We look for a crystal among 11 point defects in crystals that contain boron whose substitution energy is 3.1 eV, to within 0.2 eV. Candidates are calculated one by one with PBEsol in the unnamed plane-wave code.

The table below lists the change in volume per atom of each candidate, taken from earlier calculations.

| candidate | crystal structure | defect | change in volume (%) |
|---|---|---|---|
| ThWB4 | Cmmm | Ta-doped, cell of 24 atoms | 0.825 |
| VB2 | P6/mmm | Ta-doped, cell of 24 atoms | 2.657 |
| WB2 | P6_3/mmc | Mn-doped, cell of 48 atoms | −0.926 |
| Mg3BN3 | P6_3/mmc | As-doped, cell of 56 atoms | 3.849 |
| MnB2 | P6/mmm | N-doped, cell of 24 atoms | 0.710 |
| Co2B | I4/mcm | Mn-doped, cell of 24 atoms | 0.403 |
| ThNi2B2C | I4/mmm | Fe-doped, cell of 30 atoms | −0.045 |
| AlMoB | Cmcm | Cl-doped, cell of 30 atoms | 4.997 |
| CaB3C3 | R3m | Ce-doped, cell of 28 atoms | −0.568 |
| HfB2 | P6/mmm | Al-doped, cell of 54 atoms | 2.093 |
| TiB2 | P6/mmm | V-doped, cell of 24 atoms | −1.138 |

Among point defects in crystals that contain boron, a larger change in volume per atom has mostly gone with a higher substitution energy in earlier results. We use this to pick the next candidate.

The first candidate is V-doped TiB2, whose substitution energy comes out at 1.0 eV.

Since the value falls short of the target, Ta-doped ThWB4 was taken next because of its larger change in volume per atom of 0.825 %. The result is −0.6 eV.

Ta-doped ThWB4 moves the result away from the target, against what its change in volume per atom would suggest. The search continues with this in mind. Since the value falls short of the target, As-doped Mg3BN3 was taken next because of its larger change in volume per atom of 3.849 %. The result is 3.1 eV.

This is the crystal we were looking for, and the search ends here.